The question is which of 8 crystals that contain cerium has a minimum direct gap of 0.505 eV. A tolerance of 0.050 eV is allowed. Each candidate is calculated one at a time with LDA in VASP.

From earlier calculations we have the following formation energies.

| candidate | formation energy (eV/atom) |
|---|---|
| CeSO (half-Heusler) | -2.37 |
| Ce2ZrO6 (P-3m1) | -3.82 |
| CeSeO (half-Heusler) | -1.97 |
| CeO2 (fluorite) | -3.84 |
| CeO2 (I4_1/amd) | -3.58 |
| CeFe4P12 (Im-3) | -0.84 |
| CeTeO (half-Heusler) | -1.28 |
| CeO2 (rutile) | -3.62 |

Among crystals that contain cerium, a higher formation energy mostly goes with a smaller minimum direct gap. Earlier results show this. We use it to pick the next candidate.

The first candidate is CeO2 (fluorite). Its minimum direct gap comes out as 2.069 eV.

This is too high. So a crystal with a higher formation energy comes next. That is CeFe4P12, with a formation energy of -0.84 eV/atom. It gives 0.526 eV.

Target reached: CeFe4P12 gives 0.526 eV. In total, two runs were made.